## Searching titanium-doped crystals that contain nitrogen for a given change in volume per atom

Among 16 titanium-doped crystals that contain nitrogen, we look for one with a change in volume per atom within 0.08 % of -1.21 %. Calculations with r2SCAN in the unnamed code are run for one candidate at a time.

The table below lists the distance to the site's neighbours of every candidate, taken from earlier calculations.

<table>
<tr><th>candidate</th><th>crystal structure</th><th>defect</th><th>mean distance to neighbours (Å)</th></tr>
<tr><td>Y2ScInN4</td><td>I-4m2</td><td>Ti-doped, cell of 32 atoms</td><td>2.2202</td></tr>
<tr><td>ScAlInN3</td><td>P-3m1</td><td>Ti-doped, cell of 48 atoms</td><td>2.1754</td></tr>
<tr><td>Zr5HfN6</td><td>P-1</td><td>Ti-doped, cell of 24 atoms</td><td>2.2469</td></tr>
<tr><td>ZrN</td><td>rock salt</td><td>Ti-doped, cell of 32 atoms</td><td>2.2431</td></tr>
<tr><td>ZrVN2</td><td>P-3m1</td><td>Ti-doped, −4.5% biaxial strain in the (0001) plane, cell of 36 atoms</td><td>2.2382</td></tr>
<tr><td>Ta3CN2</td><td>R32</td><td>Ti-doped, cell of 24 atoms</td><td>2.2310</td></tr>
<tr><td>TaN</td><td>WC type</td><td>Ti-doped, cell of 36 atoms</td><td>2.2237</td></tr>
<tr><td>Hf2CN</td><td>P-3m1</td><td>Ti-doped, cell of 36 atoms</td><td>2.2597</td></tr>
<tr><td>ScAlN2</td><td>P-3m1</td><td>Ti-doped, cell of 48 atoms</td><td>2.1242</td></tr>
<tr><td>TaNbN2</td><td>Cmc2_1</td><td>Ti-doped, cell of 32 atoms</td><td>2.2264</td></tr>
<tr><td>YScInN3</td><td>P3m1</td><td>Ti-doped, cell of 24 atoms</td><td>2.2375</td></tr>
<tr><td>NbCrN</td><td>P4/nmm</td><td>Ti-doped, cell of 24 atoms</td><td>2.1280</td></tr>
<tr><td>VWN2</td><td>Pmm2</td><td>Ti-doped, cell of 32 atoms</td><td>2.1342</td></tr>
<tr><td>NbMoN2</td><td>P-6m2</td><td>Ti-doped, cell of 36 atoms</td><td>2.1640</td></tr>
<tr><td>TaNb4N5</td><td>P-6m2</td><td>Ti-doped, cell of 40 atoms</td><td>2.2152</td></tr>
<tr><td>Zr3HfCN3</td><td>Pmmm</td><td>Ti-doped, cell of 32 atoms</td><td>2.2646</td></tr>
</table>

For titanium-doped crystals that contain nitrogen, earlier results show that distance to the site's neighbours and change in volume per atom mostly move in opposite directions: a larger distance to the site's neighbours usually means a smaller change in volume per atom. The choice follows from this.

The search starts with Ti-doped Zr5HfN6, which gives -1.53 %.

Too low. A smaller distance to the site's neighbours should help, so the next candidate is Ti-doped Ta3CN2, with a distance to the site's neighbours of 2.2310 Å. It gives -0.63 %.

A straight line through the last two results puts the target at a distance to the site's neighbours of about 2.2412 Å. Among the remaining candidates, Ti-doped ZrN comes nearest, with 2.2431 Å, and gives -1.16 %.

This crystal meets the target of -1.21 % within the tolerance, so it is the one we wanted.